The pressure required for TaNbN2 (Pmmn) to have a volume per atom of 10.38 Å³, within a tolerance of 0.01 Å³, is found through a series of r2SCAN+rVV10 calculations in VASP 6.6.1. Runs can be carried out at 0, 2.5, 5 and 10 GPa, and at no other setting.

Starting at 2.5 GPa, the calculation returns 10.59 Å³.

It is known that pressure lowers the volume per atom. As the result so far is too high, the search moves to 5 GPa, where the value is 10.52 Å³.

A straight line through the last two runs reaches the target at about 10.0 GPa. The nearest available setting is 10 GPa, which gives 10.38 Å³.

This is within the tolerance, and the search ends after three runs.